Find, with PBE in VASP, the biaxial strain in the (100) plane that gives Al2NiCu (P4/mmm) a strain normal to the plane of -1.06 % within 0.10 %. The search is restricted to the settings -1, -0.5, +0.5 and +1 %.

First, at -0.5 %, the result is 0.69 %.

A crystal that is stretched in a plane usually gets thinner across it. With the value too high, the search moves to +1 %, which gives -1.02 %. This matches -1.06 % within the tolerance. The search ends after two runs.